The goal is a lattice parameter b of 3.551 Å for AlGa2P2N (Imm2), within 0.008 Å. We vary the pressure and calculate each setting with PBE in VASP. Only 0, 5, 10 and 20 GPa are available as settings for the runs.

At 0 GPa, the first calculation yields 3.706 Å. The current value is too high. Physics tells us that pressure usually shortens the lattice parameters. On that basis we pick 5 GPa next and get 3.652 Å.

A straight line through the last two runs reaches the target at about 14.4 GPa. The nearest available setting is 10 GPa, which gives 3.610 Å. A straight line through the last two points meets the target at roughly 17.0 GPa. At 20 GPa, the nearest setting, we get 3.548 Å. This lies within the tolerance, so the search stops here after four runs.